At which pressure does the elastic constant C11 of ZnSe (zinc blende) equal 97.8 GPa, within 0.6 GPa? The question is answered by PET-OMAD-S calculations in UPET 0.3.1. The setting can take only the values 0, 1, 2 and 3 GPa, and no others are available for calculation.

Starting at 0 GPa, the calculation gives 85.3 GPa.

The value from the first run was too low, and that run already used an extreme setting. So the search can only go one way. 1 GPa comes next and gives 89.4 GPa.

Drawing a straight line through the two latest results gives about 3.0 GPa for the target. The run is made at 3 GPa, the nearest available setting, and yields 97.5 GPa.

This satisfies the tolerance. In total the search comprised three runs.